The task is to find the biaxial strain in the (001) plane at which the density of CoCu2SnSe4 (C2) reaches 5.522 g/cm³, within 0.008 g/cm³. SevenNet-0 calculations in SevenNet 0.13.0 provide the answer. We can run calculations only at 0, +1, +2 and +3 %.

A first calculation at 0 % returns 5.572 g/cm³.

The current result is too high, and stretching a crystal usually lowers its density. The search therefore tries +1 % next and obtains 5.521 g/cm³.

The result lies within the tolerance, which ends the search after two runs.